Among 11 crystals that contain tungsten, the search looks for one with a density of 15.1 g/cm³ (within 0.5 g/cm³). Each candidate is calculated separately with PBEsol in VASP 6.6.1.

The table below lists the mean atomic mass of each candidate, which was known before the search began.

```
candidate  structure  mean atomic mass (u)
NbAl10W         P312                    46
W7Mo            Pm-3                   173
Cr3WO8          Cmmm                    39
TiW6            Fmmm                   164
CoWSi2Ge2     P4/mmm                    74
W6C5            C2/m                   106
Rh2W2C          R-3m                   117
V3WC4          P-3m1                    48
WMo2Si6         Immm                    60
GaW3C          Pm-3m                   127
W6Mo            C2/m                   171
```

For crystals that contain tungsten, the mean atomic mass and the density have mostly risen together in earlier results. Those with a higher mean atomic mass tend to have a higher density, and this guides the choice. The search begins with V3WC4, which gives 8.5 g/cm³. That is below the target. The next candidate therefore has a higher mean atomic mass: Rh2W2C, at 117 u, which gives 15.1 g/cm³. This crystal meets the target of 15.1 g/cm³, which ends the search.